Using the unnamed code with PBEsol, I looked for the pressure at which the width of the top valence band of BaF2 (fluorite) came to 0.24 eV, allowing a deviation of 0.01 eV. The calculations could only be run at -1, 0, 3, 15, 30, 75 and 100 GPa.

My first run was at 15 GPa. It gave 0.45 eV. The value was above the target, but a single run gave no direction, so I tried 3 GPa as well. That gave 0.33 eV. A straight line through the last two runs reached the target at about -6.0 GPa. The nearest available setting was -1 GPa, which gave 0.24 eV. With that run inside the tolerance, the search was complete after three runs.